**Which of the crystals that contain palladium has the wanted maximum atomic spin moment**

The task was to find a crystal with a maximum atomic spin moment of 6.724 μB, within 0.100 μB, among 12 crystals that contain palladium. Calculations used r2SCAN in the unnamed plane-wave code, one crystal after another.

The table shows the mean nearest-neighbour distance of the candidates, as found in earlier calculations.

```
candidate	mean nearest-neighbour distance (Å)
Fe2PdPt5 (I4/mmm)	2.7455
CrPd3 (Cu3Au type)	2.7514
NiPd (Fd-3m)	2.6418
Sr4MnPdO6 (C2/m)	2.1494
MnFe2Ni6Pd3 (Pmm2)	2.5605
KEuAg5Pd5 (Cmm2)	2.8179
Ni3Pd (Fm-3m)	2.4870
MnFePd6 (Fm-3m)	2.7428
MnFe4Co6Ni4Pd (Fmmm)	2.4478
CoNi4Pd2Pt (P4mm)	2.4886
CoPdRu2Si2 (P-6m2)	2.4107
MnFeNi3Pd3 (Pmmm)	2.5592
```

We relied on a trend seen in crystals that contain palladium. Where the mean nearest-neighbour distance was larger, the maximum atomic spin moment was mostly larger too. The next candidate was picked on that basis. MnFe4Co6Ni4Pd was calculated first. The maximum atomic spin moment was 3.510 μB. The value fell short, so we moved to a larger mean nearest-neighbour distance. CrPd3, at 2.7514 Å, gave 3.441 μB. CrPd3 moved the result away from the target, contrary to the rule. Other things besides mean nearest-neighbour distance mattered. The search went on. I need a higher value, so I go to a crystal with a larger mean nearest-neighbour distance. For KEuAg5Pd5, with 2.8179 Å, I get 6.786 μB. This was the crystal we were looking for. The search stopped.